Which of these 11 crystals that contain niobium has an elastic constant C11 of 299.1 GPa? We accept anything within 9.0 GPa and check candidates one by one with PET-OMat-S calculations in UPET.

We start from what earlier calculations tell us about the volume per atom of each candidate:

```
candidate            volume per atom (Å³)
Nb2AlAsS4 (P-3m1)                   19.10
NbAl3Ni2 (P4/mmm)                   13.59
Nb4Co4NiRu (P4/mmm)                 14.17
TiNbN2 (P-6m2)                      10.49
TaNbMoC2 (R3m)                      12.55
NbGaNi2 (P4/mmm)                    13.31
Nb2Ru3 (R-3m)                       15.61
NbSi4C5 (P3m1)                      11.27
Nb3Co12W (P4/mmm)                   11.97
HfNbN2 (P4/mmm)                     11.34
TiNbPb2O6 (P4/mmm)                  13.27
```

For crystals that contain niobium, earlier results suggest that a larger volume per atom mostly goes with a lower elastic constant C11. That tells us which candidate to try.

Starting with NbSi4C5, the elastic constant C11 is 401.1 GPa. Too high. NbGaNi2, whose volume per atom is 13.31 Å³, is larger in volume per atom and gives 236.0 GPa. From the last two results, a straight line says we need a volume per atom of roughly 12.53 Å³. Among the remaining crystals, TaNbMoC2 is nearest with 12.55 Å³. Its result is 459.3 GPa. If we draw a straight line through the last two points, the target sits near a volume per atom of 13.10 Å³. The nearest remaining candidate is TiNbPb2O6, at 13.27 Å³, which gives 301.9 GPa. This is the crystal we were looking for, so the search ends here.